## Picking one of the lead-doped crystals by its change in volume per atom

The question here is which of 10 lead-doped crystals has a change in volume per atom of 1.85 %, within 0.10 %, where the change in volume per atom is calculated with PBE in VASP 6.6.1 one candidate at a time.

From previous calculations we already know the distance to the site's neighbours of each candidate. These values are listed here.

```
candidate   crystal structure                      defect  mean distance to neighbours (Å)
ZnAl2O4                spinel  Pb-doped, cell of 28 atoms                            2.273
InTl                     R-3m  Pb-doped, cell of 32 atoms                            3.494
In2S3                    R-3c  Pb-doped, cell of 30 atoms                            2.827
AlAgO2                   R-3m  Pb-doped, cell of 28 atoms                            2.337
In2O3                    R-3c  Pb-doped, cell of 30 atoms                            2.336
ZrHfTi2N4                Cmmm  Pb-doped, cell of 32 atoms                            2.349
GaSb                 wurtzite  Pb-doped, cell of 36 atoms                            2.944
ZrSe                NiAs type  Pb-doped, cell of 36 atoms                            2.962
Al3Ga2InN6                 Cm  Pb-doped, cell of 24 atoms                            2.227
ZrAs                 P6_3/mmc  Pb-doped, cell of 32 atoms                            2.949
```

To pick candidates, we rely on what earlier results for lead-doped crystals show: those with a larger distance to the site's neighbours mostly have a smaller change in volume per atom.

The first candidate is Pb-doped In2O3, and its change in volume per atom comes out as 1.96 %. That is too high, so a crystal with a larger distance to the site's neighbours is next: Pb-doped ZrHfTi2N4, whose distance to the site's neighbours is 2.349 Å. It gives 3.07 %. The result for Pb-doped ZrHfTi2N4 moved away from the target, against the rule of thumb, so the distance to the site's neighbours is clearly not all that counts. The search continues. Because the result is too high, we choose Pb-doped In2S3 next, whose distance to the site's neighbours of 2.827 Å is larger. Its value is 1.88 %. Since the result agrees with the target value, 1.85 %, within the tolerance, this is the crystal we wanted.